# Search among crystals of two elements for a given maximum atomic spin moment

Of 14 crystals of two elements, the one whose maximum atomic spin moment equals 6.81 μB to within 0.06 μB is to be identified. Calculations are done singly, with r2SCAN using VASP. Structural relaxation was carried out separately, with PBEsol, before the present calculations. The candidates and their density of states near the Fermi level, as obtained in earlier calculations, are as follows.

```
candidate,structure,DOS within 0.2 eV of the Fermi level (states/eV per atom)
MnCo7,P4/mmm,0.67
CoPt2,I4/mmm,0.71
Co3Ag,P-6m2,0.78
Co8Pt,I4/mmm,0.78
Ni5Pd,P2/m,1.24
GdPt2,cubic Laves,0.40
Fe2Ni,I4/mmm,0.64
CoAg3,Pmmm,0.49
Fe3Co,P4/mmm,0.34
Fe2Ir7,P-31m,1.00
Fe4Ni3,I4mm,0.63
Mn2Sn,P6_3/mmc,0.48
CrSb,NiAs type,0.40
Fe3Co2,I4/mmm,0.41
```

For crystals of two elements, previous results indicate that the maximum atomic spin moment is mostly smaller when the density of states near the Fermi level is higher. This is used to order the candidates.

The first calculation, for Fe2Ir7, yielded 3.05 μB. The value lies below the target. The next calculation was for GdPt2, which has a lower density of states near the Fermi level (0.40 states/eV per atom), and the result was 6.80 μB. The result matches the target of 6.81 μB, so this is the crystal that was looked for. The search took two runs.